This search covers 10 crystals of space group Cmm2. The aim is a band gap of 1.03 eV, within 0.08 eV, calculated with LDA (VWN) in FLEUR, one crystal after another. We take structures that were relaxed beforehand with PBEsol, not with the method of these calculations. For guidance we list the known mean atomic mass of each candidate:

```
candidate,mean atomic mass (u)
Mn3Fe5,55.5
Si2GeSnO8,31.3
Mg3HgSe2S2,61.9
MgCd3Se2S2,72.9
Mg3CdSe2S2,50.9
BeCd3Se2S2,71.0
ZnCd3Se2S2,78.1
VCu3Se2S2,58.0
TaCu3Te2Se2,98.1
NbW2Mo,139.1
```

Within crystals of space group Cmm2, earlier results show that a higher mean atomic mass mostly means a smaller band gap. The search relies on this rule for these crystals only.

Starting candidate BeCd3Se2S2. Result: 1.14 eV.

We need a lower value and turn to MgCd3Se2S2, with a higher mean atomic mass of 72.9 u. It returns 1.04 eV.

That settles it. This crystal is the one sought, found after two runs.